Among 12 films with (110) faces, a crystal with an ionisation energy of 5.359 eV, to within 0.070 eV, was sought. Candidates were calculated one after another with PBE, using PySCF. The atomic positions and cell shapes were taken from an earlier relaxation with LDA. Values of the band gap for each candidate were available from earlier calculations and are listed in the following table.

```
candidate       crystal structure                     film  band gap (eV)
CsRb2Cl3(110)                   –   8 Å, Rb at the surface          4.305
CsCl(110)                       –   8 Å, Cs at the surface          4.549
SnS2(110)                   I-42d                    9.5 Å          1.362
In5Bi2Sb3(110)                  –  11 Å, Bi at the surface          0.518
In5Sb3P2(110)                   –   11 Å, P at the surface          0.387
CsAg2Cl3(110)                   –   8 Å, Ag at the surface          0.582
InAs(110)             zinc blende                   10.7 Å          0.739
PbSe(110)               rock salt                   17.4 Å          0.645
In5Sb3As2(110)                  –  11 Å, As at the surface          0.541
InSb(110)                       –  11 Å, Sb at the surface          0.580
CsTl2Cl3(110)                   –   8 Å, Tl at the surface          2.311
AgInTe2(110)                I-42d                    4.5 Å          1.623
```

For films with (110) faces, previous results indicated that the band gap and the ionisation energy mostly rose together, those with a larger band gap having a higher ionisation energy. This informed the selection. Starting with In5Sb3As2(110), the calculation gave 4.494 eV. The value lay below the target, so the search moved to a larger band gap. For CsTl2Cl3(110), with 2.311 eV, the calculation gave 6.073 eV. A linear estimate based on the last two results gave a band gap of about 1.511 eV. The candidate AgInTe2(110), with 1.623 eV, was closest and resulted in 5.381 eV. The crystal was therefore the one sought, and the search concluded.